To find the strain along [0001] under uniaxial stress at which Fe2S3 (R-3c) has a uniaxial stress of -4.8 GPa (within 0.5 GPa), calculations were run with PBE using SIESTA. The data set contains runs for -3, -1.5, +1.5 and +3 %, and for no other settings.

The search starts at +3 %, where the result is 4.6 GPa.

The current value is too high, and more stretching needs more tensile stress. The search therefore moves to +1.5 %, which gives 2.4 GPa.

Drawing a straight line through the last two results puts the target near -3.4 %. The closest setting that can be used is -3 %, and it gives -4.6 GPa.

That lies close enough to the target of -4.8 GPa, so no further runs are needed.